Calculations with PET-OMat-S in UPET were used to find the pressure at which the volume per atom of HfO2 (P4_2/nmc) came to 11.24 Å³, to within 0.02 Å³. Runs were available for 0, 2, 4 and 8 GPa, and only for these.

The run at 8 GPa came first and yielded 10.78 Å³. The value so far was too low. Because pressure lowers the volume per atom, the next run used 2 GPa, which gave 11.12 Å³. Taking a straight line through the previous two runs, the target lay at about -0.1 GPa. 0 GPa was the nearest setting available and gave 11.25 Å³. The search ended here, since the result was within the tolerance.